**The pressure at which NiSi2 (fluorite) reaches a target maximum zone-centre phonon frequency without LO shift**

The task is to set the pressure so that the maximum zone-centre phonon frequency without LO shift of NiSi2 (fluorite) is 320 cm⁻¹, give or take 1 cm⁻¹. We use PBE calculations in GPAW. Only the following settings are possible for the runs: 0, 1.5, 3 and 4.5 GPa.

The first result, at 0 GPa, is 314 cm⁻¹.

The search started at one end of the range, and the result was too low. That leaves only the settings on one side. I chose 1.5 GPa for the next run. The result was 320 cm⁻¹.

That is close enough to the target of 320 cm⁻¹. The search stops here.